Which of 15 crystals that contain niobium has a formation energy of -1.55 eV/atom, within 0.06 eV/atom? To find out, we calculate the formation energy for one candidate after another with r2SCAN in VASP.

For each candidate, the mean nearest-neighbour distance is known from earlier work, and the table below summarises it.

| candidate | structure | mean nearest-neighbour distance (Å) |
|---|---|---|
| Ta3Nb3As4C2 | P-3m1 | 2.4547 |
| ZrNbN2 | Fd-3m | 2.2445 |
| NbAl5Pt2 | I4/mmm | 2.5915 |
| HfNb2CN2 | P3m1 | 2.2242 |
| TaNbCo6 | Fm-3m | 2.5467 |
| TiTa2NbSi4 | Pmm2 | 2.6077 |
| HfNbSiGe | P2_1/m | 2.5679 |
| ZrTiNb2B8 | Cmmm | 1.9943 |
| Nb3Ge | Cu3Au type | 2.8897 |
| NbCu3Te2S2 | Cmm2 | 2.3965 |
| NbP | WC type | 2.5427 |
| Ti2NbVGe8 | C222 | 2.5997 |
| Zr2HfTiNbN5 | Imm2 | 2.2030 |
| Ti3NbMo4 | P4/mmm | 2.7478 |
| NbIr2Mo5 | P-4m2 | 2.5692 |

For crystals that contain niobium, earlier results suggest that the mean nearest-neighbour distance and the formation energy mostly rise together, so those with a larger mean nearest-neighbour distance tend to have a higher formation energy. This guides the choice.

For TiTa2NbSi4, the first candidate, the calculation yields -0.33 eV/atom. The target lies below this value. The next crystal should have a smaller mean nearest-neighbour distance, and Zr2HfTiNbN5, at 2.2030 Å, is chosen. Its result is -1.80 eV/atom. A linear estimate based on the last two results points to a mean nearest-neighbour distance of about 2.2718 Å. Among the candidates still open, ZrNbN2 (2.2445 Å) is nearest, giving -1.59 eV/atom. Since the result agrees with the target value, -1.55 eV/atom, within the tolerance, this is the crystal we wanted.